**Crystals of space group Cmce: screening for a target volume per atom**

Among 13 crystals of space group Cmce, we look for a volume per atom of 23.64 Å³ within 0.40 Å³, running SevenNet-l3i5 calculations in SevenNet 0.13.0 for one candidate at a time.

The following table gives the known mean atomic mass for each candidate.

\begin{tabular}{lr}
\hline
candidate & mean atomic mass (u) \\
\hline
LaSeO & 78.0 \\
CoGe2 & 68.1 \\
Ag3AuSn4 & 124.4 \\
La2NiO4 & 57.2 \\
LaSO & 62.3 \\
La2PdO4 & 64.0 \\
LaTeO & 94.2 \\
Sr2SnO4 & 51.1 \\
Ba4Ti3O10 & 50.2 \\
Ga & 69.7 \\
Ba4SO3 & 78.7 \\
La2CuO4 & 57.9 \\
La2ZnO4 & 58.2 \\
\hline
\end{tabular}

The choice follows a trend from earlier results for crystals of space group Cmce: where the mean atomic mass is higher, the volume per atom is mostly larger.

1. The search begins with La2ZnO4. Its volume per atom is 14.42 Å³.
2. To bring the value up, we take LaTeO, a crystal with a higher mean atomic mass of 94.2 u. The result is 23.71 Å³.

This crystal is the one the search looks for, so it ends here.